### Identifying, among crystals of space group C222 that contain tin, a crystal with a given density

Among 9 crystals of space group C222 that contain tin, a crystal with a density of 8.575 g/cm³, within 0.200 g/cm³, was sought by calculating the density of one candidate after another with PET-MAD-S 1.6 in UPET 0.3.1. Each candidate's mean atomic mass, which is known in advance, appears in the following table.

\begin{tabular}{lr}
\hline
candidate & mean atomic mass (u) \\
\hline
CuAuSn8 & 121 \\
CuAgSn8 & 112 \\
Si2SnO6 & 30 \\
Sc4GeSnTe8 & 99 \\
Sc2GeSnSb2S8 & 56 \\
Si3Sn9O16 & 50 \\
Si2Ge3Sn & 65 \\
AuPdSn8 & 125 \\
AuPtSn8 & 134 \\
\hline
\end{tabular}

In earlier results for crystals of space group C222 that contain tin, the mean atomic mass and the density mostly rise together, and this relation guided which candidate came next. For Sc4GeSnTe8, the first crystal calculated, the density is 5.434 g/cm³. Too low a value calls for a higher mean atomic mass, so AuPdSn8, with 125 u, follows and gives 8.362 g/cm³. The result lies below the target, and the search moves to a higher mean atomic mass. For AuPtSn8 (134 u) the calculation yields 8.972 g/cm³. The search ended without a match. Taken together, the results and the rule that guided the search place the sought crystal at a mean atomic mass between 125 u and 134 u, yet none of the remaining candidates falls within that interval. The closest value obtained was that of AuPdSn8, at 8.362 g/cm³.